We search for the biaxial strain in the (001) plane that brings the mean nearest-neighbour distance of Zr2HfTi3N6 (C2/m) to 2.1811 Å, allowing 0.0010 Å, using r2SCAN in VASP 6.6.1. Calculations can be done at -1.5, -1, -0.5 and 0 % only, which sets the resolution of the answer.

We start at 0 % and obtain 2.1948 Å. Setting -1 % is tried next and gives 2.1856 Å. The choice follows from the last result being too high, since stretching a crystal usually moves its atoms apart.

From the last two runs, a linear estimate gives -1.49 %. At -1.5 %, the closest available setting, the result is 2.1782 Å. Between the neighbouring settings -1.5 % and -1 %, the result passes 2.1811 Å, but neither setting lands within the tolerance. The best available is -1.5 %, which gives 2.1782 Å. Interpolating linearly between the two results gives an estimate of about -1.30 %.